### Share of Be replaced by Zn required for a given volume per atom of BeO (wurtzite)

For BeO (wurtzite), the share of Be replaced by Zn was sought at which the volume per atom equals 12.276 Å³ to within 0.300 Å³, using Quantum ESPRESSO 7.5 with PBE. Only the settings 0, 16.7, 50, 83.3 and 100 % can be used for the runs.

An initial calculation at 50 % resulted in 9.340 Å³.

A value below the target was obtained, and one run alone gives no direction, so 100 % was tried next, with the result 12.320 Å³. This lies within the tolerance, and the search was completed.